The density of BaSe (rock salt) depends on the share of Ba replaced by Pb, and PET-OMAD-S runs in UPET 0.3.1 are used to find where it reaches 6.4 g/cm³, within 0.2 g/cm³. Only the settings 0, 25, 50, 75 and 100 % are supported for runs.

The initial run is made at 100 % and gives 8.4 g/cm³.

With the first run at an end of the range and its value too high, only one direction is left to explore. The workflow continues with 50 %: 6.5 g/cm³.

The target of 6.4 g/cm³ is met within the tolerance after two runs.